Selecting from films that contain titanium by ionisation energy

One at a time, 12 films that contain titanium are calculated with PBEsol in VASP until one has an ionisation energy of 7.33 eV, within 0.10 eV.

The table lists the band gap of each candidate from earlier calculations.

<table>
<tr><th>candidate</th><th>crystal structure</th><th>film</th><th>band gap (eV)</th></tr>
<tr><td>TiPtGe(110)</td><td>half-Heusler</td><td>12.5 Å</td><td>0.167</td></tr>
<tr><td>TiSiC2(11-20)</td><td>P6_3mc</td><td>8.1 Å</td><td>0.612</td></tr>
<tr><td>TiWO5(100)</td><td>Pmn2_1</td><td>3.8 Å</td><td>2.614</td></tr>
<tr><td>TiCdCu2S4(100)</td><td>I-42m</td><td>8.2 Å</td><td>0.574</td></tr>
<tr><td>KLaTi2O6(100)</td><td>I-42m</td><td>8.2 Å</td><td>2.312</td></tr>
<tr><td>BaTiNi2Sb2(11-20)</td><td>R3m</td><td>4.3 Å</td><td>0.373</td></tr>
<tr><td>Ti2SnBrN3(110)</td><td>P4/mmm</td><td>4.3 Å</td><td>0.401</td></tr>
<tr><td>TiSnO4(100)</td><td>I-4m2</td><td>5.8 Å</td><td>2.151</td></tr>
<tr><td>HfTiO4(100)</td><td>P2_1</td><td>4.9 Å</td><td>2.707</td></tr>
<tr><td>HfTiSe4(010)</td><td>Pc</td><td>19.4 Å</td><td>0.246</td></tr>
<tr><td>Ti3V2O10(001)</td><td>–</td><td>7 Å, V at the surface</td><td>0.229</td></tr>
<tr><td>Cs2TiCl6(111)</td><td>Fm-3m</td><td>5.9 Å</td><td>2.380</td></tr>
</table>

Among films that contain titanium, a larger band gap mostly goes with a higher ionisation energy, according to earlier results. The search uses this.

1. The first candidate is TiPtGe(110), with an ionisation energy of 4.36 eV.
2. That is too low, so a crystal with a larger band gap comes next: HfTiO4(100), with 2.707 eV. It gives 7.38 eV.

Being close enough to 7.33 eV, this crystal ends the search.